## Screening crystals that contain oxygen for a chosen density

We now ask which of 12 crystals that contain oxygen has a density of 5.7 g/cm³, within 0.2 g/cm³, calculating the density for one candidate at a time with vdW-DF-cx in SIESTA 5.4.2. The table below lists the mean atomic mass of every candidate, which is known in advance.

```
candidate,mean atomic mass (u)
MgO (rock salt),20.15
ZrHfO4 (I-4m2),55.62
AlBiO3 (R-3c),56.79
NaNbSe2O7 (Cmcm),35.08
LaAl2BiO6 (P4_2/mcm),49.78
WMoO5 (I4mm),51.40
TiO2 (rutile),26.62
SrNbO3 (cubic perovskite),45.70
GePbO2 (P4mm),77.96
LaMgTlMoO6 (F-43m),55.95
TiIrO4 (Cmmm),50.68
Rb3Cr2AgO8 (P-3m1),42.59
```

Within crystals that contain oxygen, earlier results show that a higher density is mostly found together with a higher mean atomic mass, and we let this guide the choice. We start with MgO, whose density comes out as 3.5 g/cm³. As the last result is too low, we pick NaNbSe2O7, whose mean atomic mass of 35.08 u is higher, and find 4.2 g/cm³. To raise the result, a candidate with a higher mean atomic mass is selected: SrNbO3 (45.70 u), giving 5.8 g/cm³. This crystal thus meets the target of 5.7 g/cm³ within the tolerance, and the search is complete after three runs.